We look for a crystal with a density of 11.687 g/cm³, give or take 0.200 g/cm³, among 9 crystals that contain ruthenium. The density is computed for one candidate after another, with PBE in VASP.

The following table gives the known mean atomic mass of each candidate.

```json
[
  {"candidate": "NaLaRu2O6 (Amm2)", "mean atomic mass (u)": 46.0},
  {"candidate": "NiCuRu (P3m1)", "mean atomic mass (u)": 74.4},
  {"candidate": "TiTaRu2 (Pmma)", "mean atomic mass (u)": 107.7},
  {"candidate": "La2AlRuO6 (R-3)", "mean atomic mass (u)": 50.2},
  {"candidate": "TiRuSi2 (P4/mmm)", "mean atomic mass (u)": 51.3},
  {"candidate": "Zr4Pt3RuSi4 (Pm)", "mean atomic mass (u)": 97.0},
  {"candidate": "LaAlRu (Imma)", "mean atomic mass (u)": 89.0},
  {"candidate": "Co3Rh2Ru (P3m1)", "mean atomic mass (u)": 80.6},
  {"candidate": "ScRuGe2 (Heusler)", "mean atomic mass (u)": 72.8}
]
```

For crystals that contain ruthenium, earlier calculations suggest that the mean atomic mass and the density tend to rise together: a higher mean atomic mass mostly means a higher density. That guides which candidate to try. First up is Zr4Pt3RuSi4, with a density of 9.787 g/cm³. Below the target. TiTaRu2 has a higher mean atomic mass, 107.7 u, and gives 11.697 g/cm³. This crystal meets the requirement, which finishes the search after two runs.